Here we search for the biaxial strain in the (100) plane at which the mean nearest-neighbour distance of Zr2Se3S (Cm) equals 2.625 Å to within 0.001 Å, using PET-OMat-S+D3(BJ) in UPET. The settings we can compute are limited to -0.5, 0, +0.5 and +1 %.

To begin with, we calculate at 0 % and get 2.621 Å. So far the result is too low. We know that stretching a crystal usually moves its atoms apart, and that points the search toward +0.5 %. The run with +0.5 % gave 2.625 Å. This is close enough to the target of 2.625 Å, and the search ends after two runs.